### Candidates among crystals that contain copper for a set longitudinal speed of sound

We want a crystal among 14 crystals that contain copper whose longitudinal speed of sound is 3.94 km/s to within 0.10 km/s. Each candidate is calculated separately with PET-OMat-S in UPET 0.3.1.

The candidates and their known mean atomic masses:

<table>
<tr><th>candidate</th><th>structure</th><th>mean atomic mass (u)</th></tr>
<tr><td>CoCu</td><td>P4/nmm</td><td>61.2</td></tr>
<tr><td>Ba2CuWSe6</td><td>I4/m</td><td>99.6</td></tr>
<tr><td>K3Na3Cu6As4</td><td>Cm</td><td>54.2</td></tr>
<tr><td>Al4Cu5Ir</td><td>C2/m</td><td>61.8</td></tr>
<tr><td>TiNbCu</td><td>P4/nmm</td><td>68.1</td></tr>
<tr><td>Cs2CuPbBr6</td><td>Fm-3m</td><td>101.6</td></tr>
<tr><td>CoNiCuIr</td><td>Pmm2</td><td>93.3</td></tr>
<tr><td>Al3CuRu2</td><td>Cmmm</td><td>57.8</td></tr>
<tr><td>NiCu3Ru</td><td>I4mm</td><td>70.1</td></tr>
<tr><td>InCu4Bi</td><td>F-43m</td><td>96.3</td></tr>
<tr><td>Co3Cu2AgSn2</td><td>Pmm2</td><td>81.1</td></tr>
<tr><td>Cu3Pb</td><td>R-3m</td><td>99.5</td></tr>
<tr><td>CuAu2Pt3Sn6</td><td>P-3m1</td><td>146.2</td></tr>
<tr><td>Ti2AlCu</td><td>Pmmm</td><td>46.6</td></tr>
</table>

Among crystals that contain copper, a higher mean atomic mass has mostly gone with a lower longitudinal speed of sound in earlier results, and the search uses this. For CoCu, the first candidate, the calculated longitudinal speed of sound is 5.32 km/s. The last result is above the target, so CoNiCuIr follows, whose mean atomic mass of 93.3 u is higher. It yields 4.97 km/s. The result lies above the target. A crystal with a higher mean atomic mass comes next, Cs2CuPbBr6 (101.6 u), and gives 2.63 km/s. By a linear estimate, the target corresponds to a mean atomic mass of about 97.0 u. The next candidate is InCu4Bi, nearest at 96.3 u, which gives 3.46 km/s. The search is complete without a hit. Its guiding rule, applied to the results, places the mean atomic mass of the wanted crystal between 93.3 u and 96.3 u. All untried candidates fall outside this window. The closest value, 3.46 km/s, was found for InCu4Bi.